Finding the biaxial strain in the (001) plane that gives Zr2TiNbSi4 (Pmmm) the right density

The question is which biaxial strain in the (001) plane gives Zr2TiNbSi4 (Pmmm) a density of 5.676 g/cm³, within a tolerance of 0.010 g/cm³. Each step is a calculation with PBEsol, carried out in VASP. Because runs can only be performed at -2.4, -1.2, 0, +1.2 and +2.4 %, the question comes down to choosing among these settings.

To begin with, a run at 0 % gives 5.606 g/cm³. So far the result is too low. Physics offers a guide here: stretching a crystal usually lowers its density. Following that hint, the next run uses -2.4 % and yields 5.740 g/cm³. A straight line through the last two runs reaches the target at about -1.3 %. The nearest available setting is -1.2 %, which gives 5.676 g/cm³. This result is close enough to the target of 5.676 g/cm³, and the search stops.

The following table brings all of the runs together, keeping the order in which they were done.

| strain (%) | density (g/cm³) |
|---|---|
| 0 | 5.606 |
| -2.4 | 5.740 |
| -1.2 | 5.676 |